# Searching crystals that contain potassium for a target density of states near the Fermi level

We look for a crystal among 8 crystals that contain potassium whose density of states near the Fermi level is 1.758 states/eV per atom, to within 0.030 states/eV per atom. Each candidate is calculated separately with TPSS, using VASP 6.6.1. All structures come from a preceding relaxation carried out with r2SCAN. The following table gives the known mean atomic mass of the candidates.

```json
[
  {"candidate": "KLaRu2O6 (Imm2)", "mean atomic mass (u)": 48},
  {"candidate": "KSrNbWO6 (F-43m)", "mean atomic mass (u)": 50},
  {"candidate": "K2PbClF6 (Fm-3m)", "mean atomic mass (u)": 43},
  {"candidate": "KHgBr3 (cubic perovskite)", "mean atomic mass (u)": 96},
  {"candidate": "KZr2AlO6 (Fm-3m)", "mean atomic mass (u)": 34},
  {"candidate": "KNa3Ga6 (I4mm)", "mean atomic mass (u)": 53},
  {"candidate": "KYNb2O6 (P4/mmm)", "mean atomic mass (u)": 41},
  {"candidate": "K2LiF6 (P-62m)", "mean atomic mass (u)": 22}
]
```

The choice is guided by earlier results for crystals that contain potassium. In those, crystals with a higher mean atomic mass mostly show a lower density of states near the Fermi level. For K2PbClF6, the first candidate, the density of states near the Fermi level is 0.847 states/eV per atom. That is too low, so a crystal with a lower mean atomic mass is next: K2LiF6, with a mean atomic mass of 22 u. It gives 1.764 states/eV per atom. The search is complete: this is the crystal we were after, found after two runs.